The runs below seek the pressure at which HfTaNbN3 (Imm2) has a lattice parameter c of 9.5963 Å, within 0.0090 Å. All of them were carried out with PET-OMat-S in UPET. Runs can be carried out at 0, 4, 8 and 16 GPa and at no other settings.

Starting at 0 GPa, the value obtained is 9.7089 Å. The value so far was too high, and since pressure usually shortens the lattice parameters, the search moved to 8 GPa, which gave 9.5969 Å. With this the search was complete, since the result is within the tolerance.